The question was at which strain along [1-100] under uniaxial stress the volume per atom of CoAg (WC type) would be 14.233 Å³, with a tolerance of 0.007 Å³. It was answered by runs with EAM in LAMMPS. The runs were restricted to the following settings: -3.6, -2.4, -1.2 and 0 %.

Starting at 0 %, the calculation returned 14.279 Å³.
-2.4 % was tried next and gave 14.188 Å³. It had been chosen because the value was too high and because stretching a crystal usually gives it more volume.
From the last two runs, a linear estimate placed the target at roughly -1.2 %. The nearest setting available was -1.2 %, which gave 14.232 Å³.
This was within the tolerance, and the search ended.